Task: determine the biaxial strain in the (001) plane for which the mean nearest-neighbour distance of CdF2 (fluorite) equals 2.3935 Å to within 0.0020 Å, using PET-OMat-S calculations in UPET 0.3.1. Calculations can only be run at the following settings: -1.6, -0.8, 0, +0.8 and +1.6 %.

The first run, at −0.8 %, gives 2.3702 Å.

At present the value is too low. It is known that stretching a crystal usually moves its atoms apart, so the search moves to 0 %. This gives 2.3778 Å.

Linearly, the target would lie at about +1.65 %. The closest setting available is +1.6 %. It gives 2.3942 Å.

That is close enough to the target, so we stop here.